Question: at which biaxial strain in the (0001) plane does GeC (R-3m) reach a mean nearest-neighbour distance of 1.799 Å, to within 0.002 Å? The answer comes from PBEsol calculations run in GPAW 26.7.0. Runs exist for -2.4, -1.2, 0, +1.2 and +2.4 % and for no other settings.

We start at 0 %, which gives 1.779 Å. So far the result is too low. We know that stretching a crystal usually moves its atoms apart, so the search moves to +2.4 %. That run gives 1.798 Å. That is within the tolerance, so the search stops here.